Goal for YScIn2N4 (R-3m): find the strain along [11-20] under uniaxial stress that gives a mean nearest-neighbour distance of 2.2659 Å, to within 0.0020 Å. Runs are done in the unnamed code at the PBEsol level. Runs can be done only at -4.5, -3, -1.5 and 0 %.

At -1.5 % the result is 2.2987 Å. Current value too high. As stretching a crystal usually moves its atoms apart, -3 % is the setting to try now. It gives 2.2820 Å. The last two runs, joined by a straight line, put the target near -4.4 %. Next is -4.5 %, the nearest available, with 2.2666 Å. Close enough to 2.2659 Å. Stopped after three runs.